## GeSn5N8 (F-43m): adjusting strain along [001] under uniaxial stress to reach a set minimum direct gap

At what strain along [001] under uniaxial stress does GeSn5N8 (F-43m) have a minimum direct gap of 0.28 eV, within 0.01 eV? PBEsol runs in VASP 6.6.1 are used to find out. Runs are possible only at -3, -1.5, 0, +1.5 and +3 %.

The first run, at 0 %, gives 0.37 eV. The value exceeds the target. To find the direction, a second run is made at +3 %. Result: 0.20 eV. Drawing a straight line through the last two results puts the target at about +1.6 %. The run at +1.5 %, the nearest setting, gives 0.28 eV. That is within the tolerance of the target, so the search ends.